### The biaxial strain in its plane required for a chosen ionisation energy in MoSe2 (single layer)

The problem is to find the biaxial strain in its plane at which the ionisation energy of MoSe2 (single layer) reaches 5.327 eV, within 0.005 eV. Calculations with PBE in ABINIT are used to answer it. Only the settings -1, -0.5, 0, +0.5 and +1 % may be used for runs. Intermediate values are not accessible.

The calculation at 0 %, our starting point, gives 5.348 eV.

The result lies above the target. To learn in which direction to move, we make a second run at -1 % and obtain 5.300 eV.

Drawing a straight line through the two most recent points, we expect the target at roughly -0.44 %. The closest setting we can use is -0.5 %. It gives 5.324 eV.

This value is close enough to 5.327 eV, and the search is complete after three runs.